9 crystals of four elements are candidates. Goal: minimum direct gap 0.60 eV within 0.05 eV. The minimum direct gap of each is computed in turn with vdW-DF-C09 in SIESTA.

The volume per atom of each candidate is known from earlier calculations:

| candidate | structure | volume per atom (Å³) |
|---|---|---|
| ScSb3Te5Se | Pm | 30.9 |
| MgZnCd2Te4 | Cm | 32.9 |
| Ba2TiPbO6 | Fm-3m | 14.2 |
| In4Te2SeS | P3m1 | 31.6 |
| CdGe2SnO7 | C2 | 13.1 |
| SnPbSeS | Amm2 | 25.9 |
| WMoTeS3 | P2_1/m | 19.5 |
| KV2HO6 | R3 | 12.3 |
| Ga2In2AsP3 | R3m | 24.1 |

The choice relies on earlier results for crystals of four elements: where the volume per atom is larger, the minimum direct gap is mostly smaller. First candidate: ScSb3Te5Se. Its minimum direct gap is 0.54 eV. The value is too low. SnPbSeS, with a smaller volume per atom of 25.9 Å³, comes next and gives 0.58 eV. This crystal is the one sought. Search complete.